At which biaxial strain in the (001) plane does Al5Sb3As2 (I-4m2) have a minimum direct gap of 1.461 eV, within 0.005 eV? The calculations below, done with HSE06 in VASP, answer this. These values rest on structures relaxed with PBEsol. Settings other than 0, +0.5, +1 and +1.5 % cannot be run.

At 0 %, the first run gives 1.504 eV. With the first run at the limit of the range giving a value that was too high, every remaining setting lies on one side of it. Next in line was +1 %, which gave 1.458 eV. This lies within the tolerance of the target, which ends the search. An interpolation between the runs places exactly 1.461 eV at about +0.935 %.